For TiPd (Pmma), which strain along [001] under uniaxial stress gives a transverse strain of 0.15 %? A result within 0.03 % counts. We find out with HSE06 in the unnamed code. Pick from -1, -0.5, +0.5 and +1 %. Those are the only settings we can run.

The first try is at +0.5 %, and it gives −0.14 %.

With the value too low, we look to what we know: a crystal that is stretched in one direction usually shrinks across it. This points to −0.5 %, which gives 0.15 %. That falls within the tolerance. We are done after two runs.